On the strain along [0001] under uniaxial stress at which WMoN2 (P-3m1) attains a prescribed Fermi velocity

The question is at which strain along [0001] under uniaxial stress the Fermi velocity of WMoN2 (P-3m1) reaches 7.186 ×10⁵ m/s, to within 0.009 ×10⁵ m/s. Calculations with VASP at the PBE level are used to answer it. Calculations are, however, available only at 0, +0.5, +1 and +1.5 %, so the answer must be drawn from these settings alone.

Starting at 0 %, one obtains 7.243 ×10⁵ m/s. +0.5 % is taken next, because the first run, made at the outermost setting, returned a value that was too high and so left only one direction open. The value at +0.5 % is 7.214 ×10⁵ m/s.

A straight line through the last two runs reaches the target at about +0.98 %. The nearest available setting is +1 %, which gives 7.171 ×10⁵ m/s. Although the target of 7.186 ×10⁵ m/s is bracketed by the results for +0.5 % and +1 %, two neighbouring settings, it is not matched within the tolerance by either. The best available is +1 %, at 7.171 ×10⁵ m/s. A linear estimate places the target at about +0.83 %.